With PW91 in GPAW, the band gap of 9 crystals that contain strontium is calculated in turn to find one within 0.100 eV of 3.062 eV. All structures had first been relaxed, using LDA.

Each candidate comes with a known mean atomic mass, listed below.

```
candidate	structure	mean atomic mass (u)
Sr2MgWO6	I4/m	47.94
Sr2HfTiO6	P4mm	49.76
Sr2CdWO6	I4/m	56.75
BaSrHfTiO6	Pmm2	54.73
SrTaSeO2	P4/mmm	75.91
SrWSeO2	P4/mmm	76.49
Sr2CaF6	P-3m1	36.59
SrVSeO2	P4/mmm	49.91
SrNbSeO2	P4/mmm	58.30
```

Earlier results for crystals that contain strontium show that those with a higher mean atomic mass mostly have lower values of band gap. This guides the choice. For Sr2CaF6, the first candidate, the band gap is 7.293 eV. The value is too high, so Sr2CdWO6 is tried next for its higher mean atomic mass of 56.75 u. It gives 3.103 eV. This is the crystal that was looked for, and the search ends.